## Finding the biaxial strain in the (001) plane that gives Zr3HfO8 (P-4m2) a target volume per atom

Calculations with PBE in CP2K are used to find the biaxial strain in the (001) plane at which Zr3HfO8 (P-4m2) has a volume per atom of 11.54 Å³, within 0.02 Å³. The workflow accepts 0, +0.75, +1.5 and +2.25 % as settings and no others.

The initial run is made at 0 % and gives 11.41 Å³. It is known that stretching a crystal usually gives it more volume. As the value so far is too low, +1.5 % is the appropriate next setting. It yields 11.69 Å³. Drawing a straight line through the last two results puts the target near +0.70 %. The next run uses +0.75 % and gives 11.54 Å³. This value is close enough to the target, and the search stops here.